# Pressure as a control parameter for the mean nearest-neighbour distance of VGaO4 (Cmmm)

The question is at which pressure the mean nearest-neighbour distance of VGaO4 (Cmmm) reaches 1.851 Å, within 0.002 Å. We answer it with PBEsol calculations in Quantum ESPRESSO. For this question, only the settings 0, 5, 10 and 15 GPa are open to us in the runs.

Run 1 is made at 0 GPa. Result: 1.874 Å.

Known from physics: pressure usually brings the atoms closer together. With the current value too high, the search moves to 10 GPa and obtains 1.852 Å.

The result is within the tolerance, which completes the search. In total we made two runs.